## Share of As replaced by P as a means to set the mean nearest-neighbour distance of AlAs (zinc blende)

PBEsol calculations with VASP 6.6.1 locate the share of As replaced by P giving AlAs (zinc blende) a mean nearest-neighbour distance of 2.413 Å (tolerance 0.005 Å). The accessible settings are restricted to 0, 25, 50, 75 and 100 %.

At 100 %, the result is 2.369 Å. Since the first run used an end setting and fell short, the remaining candidates lie on one side only. The next run, at 50 %, gives 2.400 Å.

The last two results, joined by a straight line, meet the target near 29 %. At 25 %, the closest available setting, the value is 2.415 Å. This is within tolerance, and the search ends.